Finding the biaxial strain in the (0001) plane at which Ga2In2Se3S (P3m1) has a given minimum direct gap

The task is to find the biaxial strain in the (0001) plane at which Ga2In2Se3S (P3m1) has a minimum direct gap of 0.66 eV. A deviation of 0.02 eV is allowed. Each run is a calculation with optB88-vdW, done in VASP 6.6.1. The crystal structures were relaxed beforehand with PBE+D3(BJ). Calculations are available only at -1.5, -1, -0.5 and 0 %.

First, a run at 0 %. This gives 0.35 eV. Since the first run sits at the end of the range and gives a value that is too low, only one direction is open. We try -0.5 %. This gives 0.45 eV. Fit a straight line to the last two points. The target falls at about -1.55 %. So the next run is at -1.5 %. It gives 0.65 eV. The target of 0.66 eV is reached within the tolerance. The search ends after three runs.